The task is to find, among 14 crystals that contain zirconium, one with a density of 8.684 g/cm³ within 0.200 g/cm³. Candidates are calculated one by one with PBEsol in the unnamed plane-wave code. For each candidate, the mean atomic mass is already available:

```
candidate,mean atomic mass (u)
Zr4TiO10 (Immm),38.18
ZrTaV4 (I2_12_12_1),79.32
ZrTiCN (R3m),41.28
Zr2NbVO8 (I-4),37.86
Zr4VCr2N7 (C2/m),44.13
ZrTaAlC (P-6m2),77.79
Zr2CdPbS6 (Pmm2),69.44
Ca3Zr2HfN6 (C2/m),47.10
ZrO2 (P4_2/mnm),41.07
ZrIn2F6 (C2/m),48.32
ZrHfO4 (I-4m2),55.62
ZrHf2TiSi4 (Pm),76.05
ZrVN (P4/nmm),52.06
Zr2W3N5 (R-3m),80.40
```

Earlier results for crystals that contain zirconium show that those with a higher mean atomic mass mostly have a higher density. This guides the choice among the candidates.

The search starts with ZrVN, which gives 6.922 g/cm³.

This is too low, so the next candidate has a higher mean atomic mass: Zr2CdPbS6, at 69.44 u. It gives 4.504 g/cm³.

Against the rule of thumb, Zr2CdPbS6 moved the result away from the target. The mean atomic mass alone does not decide the outcome. To raise the result, a crystal with a higher mean atomic mass is taken: Zr2W3N5 (80.40 u). Its result is 12.499 g/cm³.

A straight line through the two latest results gives about 75.17 u for the mean atomic mass. The nearest candidate left, ZrHf2TiSi4 at 76.05 u, gives 7.734 g/cm³.

A linear estimate from the last two results points to a mean atomic mass of about 76.92 u. The closest remaining candidate is ZrTaAlC, at 77.79 u, which gives 8.408 g/cm³.

Too low, so the search moves to a higher mean atomic mass. The choice is ZrTaV4, with 79.32 u, which gives 8.633 g/cm³.

This is the crystal that was looked for, and the search stops here.